The question is which of 11 crystals that contain titanium reaches a bulk modulus of 136 GPa to within 6 GPa. Candidates are calculated one after another with PET-OMAD-S in UPET 0.3.1.

Earlier calculations give the following values of formation energy for the candidates.

| candidate | formation energy (eV/atom) |
|---|---|
| TiTaSi2Ge2 (C2) | -0.511 |
| Ti3RuOs2 (P-3m1) | -0.700 |
| Ti8V2C3N3 (P3m1) | -1.064 |
| TiV2N (P4/nmm) | -0.997 |
| Ti7MoN8 (P2/m) | -1.757 |
| TiTa2B6 (R-3m) | -0.885 |
| Ti4SeS7 (R3m) | -1.323 |
| TiAlN2 (P4/mmm) | -1.523 |
| Hf3Ti2MoN6 (C2/m) | -1.664 |
| TiTaMo2 (P4/mmm) | -0.105 |
| ZrTiTa2W2 (Pmma) | 0.171 |

For crystals that contain titanium, previous results show that the bulk modulus is mostly lower where the formation energy is higher. The next candidate is chosen with this in mind.

1. Ti4SeS7 is calculated first, giving a bulk modulus of 49 GPa.
2. Below target. Next: Ti7MoN8, lower formation energy (-1.757 eV/atom). Result: 283 GPa.
3. Estimate (straight line through the last two results): formation energy about -1.484 eV/atom. Nearest remaining: TiAlN2 (-1.523 eV/atom). Result: 226 GPa.

Search concluded without a match. On the results so far and the selection rule, the sought crystal should have a formation energy between -1.523 eV/atom and -1.323 eV/atom, yet none of the remaining candidates falls within that interval. The closest value obtained was that of Ti4SeS7, at 49 GPa.